Of 10 crystals of space group P6_3mc, one with a band gap of 1.00 eV, within 0.05 eV, is sought. Each candidate is calculated in turn with PBE in Quantum ESPRESSO. Structures: relaxed with PBEsol before these calculations.

The table gives the known mean atomic mass of each candidate.

| candidate | mean atomic mass (u) |
|---|---|
| ScTaInC | 88.2 |
| TiSiC2 | 25.0 |
| KSnAs | 77.6 |
| ZrSiC2 | 35.8 |
| HfSiC2 | 57.6 |
| TaMnFe4 | 76.5 |
| Al3InN4 | 31.5 |
| CdS | 72.2 |
| NaSnP | 57.6 |
| ZrTiC2 | 40.8 |

In earlier results for crystals of space group P6_3mc, the band gap is mostly smaller where the mean atomic mass is higher. This is used to select among the candidates.

First, TaMnFe4. Result: 0.00 eV.

Since the last result is too low, the next candidate has a lower mean atomic mass: ZrTiC2, at 40.8 u, giving 0.00 eV.

Too low. Next candidate, lower in mean atomic mass: TiSiC2 (25.0 u), with 1.01 eV.

This crystal is the one sought, and the search ends.